Among 12 crystals of the NiAs type, one with a bulk modulus of 119.8 GPa, within 2.0 GPa, was searched for by calculating candidates one by one with r2SCAN in VASP 6.6.1. The formation energy of each candidate, known from earlier calculations, is listed in the following table.

| candidate | formation energy (eV/atom) |
|---|---|
| PdTe | −0.358 |
| InAu | −0.280 |
| HfSe | −1.205 |
| PdSe | −0.301 |
| PtSb | −0.441 |
| AlAs | −0.315 |
| TiSi | −0.488 |
| AlSb | 0.022 |
| AlN | −1.355 |
| NiSe | −0.273 |
| MgS | −1.653 |
| GaAs | −0.005 |

In earlier results for crystals of the NiAs type, those with a higher formation energy were mostly found to have a lower bulk modulus, and the candidates were selected accordingly.

We began with GaAs, whose bulk modulus comes out as 79.7 GPa.

Next, PtSb was chosen for its lower formation energy of −0.441 eV/atom, since the previous value was too low. It yields 139.1 GPa.

From the last two results, a straight line meets the target at a formation energy of roughly −0.299 eV/atom. Among those left, PdSe is nearest with −0.301 eV/atom, and its result is 120.2 GPa.

No other candidates were needed, because this crystal meets the target of 119.8 GPa within the tolerance.